Out of 9 crystals of four elements, we want the one with a maximum zone-centre phonon frequency without LO shift of 659 cm⁻¹, within 20 cm⁻¹. Calculations use MACE-MPA-0 in MACE 0.3.16 and treat one candidate at a time. Earlier calculations give the volume per atom of each candidate, as listed in the table below.

| candidate | structure | volume per atom (Å³) |
|---|---|---|
| TiCoSiGe | Pmn2_1 | 13.55 |
| Ti2TaSi4Ge2 | C222 | 14.72 |
| TiFeBi2O6 | Amm2 | 15.99 |
| La2TiGeO7 | Cmc2_1 | 12.91 |
| Ga3SbAsP | Imm2 | 24.56 |
| LaLuBiAs | R3m | 29.58 |
| Ti3Nb2C2N3 | R3m | 10.32 |
| Nd2HgSiO6 | P4/mmm | 13.07 |
| HfHgCO | P3m1 | 16.73 |

In earlier work on crystals of four elements, crystals with a larger volume per atom mostly had a lower maximum zone-centre phonon frequency without LO shift. We rely on this trend, within crystals of four elements, to pick the next candidate. Our first candidate, Ti2TaSi4Ge2, gives 362 cm⁻¹. As the value falls short of the target, the next candidate is chosen with a smaller volume per atom. This is Ti3Nb2C2N3 (10.32 Å³), which yields 646 cm⁻¹. The search ends here, since this is the crystal we wanted.